The task is to find, among 10 crystals of space group I-4 that contain nitrogen, one whose band gap is 2.4 eV within 0.1 eV. The band gap comes from PBE calculations in CP2K, run for one candidate at a time. Here is the volume per atom of each candidate, taken from earlier calculations:

```
candidate,volume per atom (Å³)
HfSi4GeN8,10.934
Hf5GeN8,12.994
TiSiGe2N4,13.566
Ge5SnN8,12.388
ZnSi2GeN4,11.570
SiGe2PbN4,13.955
HfGe5N8,12.419
SiGe2SnN4,14.474
SiGe5N8,11.374
ZrSiGe2N4,14.641
```

For crystals of space group I-4 that contain nitrogen, earlier results link a larger volume per atom to a smaller band gap in most cases. This is used to pick the next candidate.

Starting with Hf5GeN8, the calculated band gap is 1.8 eV. Too low. The next candidate is HfGe5N8, whose volume per atom is smaller at 12.419 Å³, and it gives 1.1 eV. The value for HfGe5N8 went away from the target despite its volume per atom, so that property alone does not settle it. The search goes on from here. To bring the value up, the next candidate has a smaller volume per atom: HfSi4GeN8 (10.934 Å³). The result is 2.4 eV. That matches the target within the tolerance, so the search stops with this crystal.